Searching films with (10-10) faces for a given ionisation energy

The question: which of 12 films with (10-10) faces has an ionisation energy of 4.86 eV, within 0.05 eV? We calculate the ionisation energy with PBE+D3(BJ) in VASP, one candidate at a time. The structures used here had already been relaxed with PBEsol.

For reference, these are the band gaps of the candidates from earlier calculations.

| candidate | crystal structure | film | band gap (eV) |
|---|---|---|---|
| InAs(10-10) | wurtzite | 7.4 Å | 0.833 |
| AlInO3(10-10) | P6_3/mmc | 11.3 Å | 1.355 |
| GaAs(10-10) | wurtzite | 13.9 Å | 0.826 |
| CdTe(10-10) | P3_121 | 13.1 Å | 0.616 |
| ZnSe(10-10) | wurtzite | 13.8 Å | 1.682 |
| SiC(10-10) | P6_3mc | 8.0 Å, H-capped | 2.752 |
| CaMgO2(10-10) | R-3m | 5.5 Å | 2.154 |
| AlN(10-10) | wurtzite | 10.8 Å | 2.685 |
| ZnTe(10-10) | wurtzite | 14.8 Å | 1.624 |
| CdPbS2(10-10) | R-3m | 3.5 Å | 0.636 |
| AlP(10-10) | wurtzite | 16.7 Å | 1.809 |
| Mg2ZnO3(10-10) | P-3m1 | 5.2 Å | 1.295 |

The choice is guided by earlier results for films with (10-10) faces, in which those with a larger band gap mostly have a higher ionisation energy.

Our first calculation, for CdTe(10-10), gives 4.52 eV. That is too low, so next we take a crystal with a larger band gap: Mg2ZnO3(10-10), whose band gap is 1.295 eV. It gives 5.52 eV. The last two results, joined by a straight line, suggest a band gap of about 0.847 eV. Nearest among the rest is InAs(10-10) with 0.833 eV, and it comes out at 4.88 eV. So this is the crystal we wanted, and the search ends here.